To find the biaxial strain in the (010) plane at which ZrTiSi4 (F222) has an in-plane stress of 3.67 GPa (within 0.70 GPa), I ran PBEsol calculations in GPAW. Runs are restricted to the following settings: -1.6, -0.8, +0.8 and +1.6 %.

I started at +1.6 %, which gives 6.29 GPa. So far the value is too high. The next setting follows from the fact that more stretching needs more tensile stress, which points to -0.8 %. Its result is -3.50 GPa.

A linear estimate from the last two points puts the target near +0.96 %. The closest setting that can be run is +0.8 %, and it gives 3.29 GPa. With this result inside the tolerance, the search is complete after three runs.

For reference, this is the full list of runs, in the sequence they were carried out:

| strain (%) | in-plane stress (GPa) |
|---|---|
| 1.6 | 6.29 |
| -0.8 | -3.50 |
| 0.8 | 3.29 |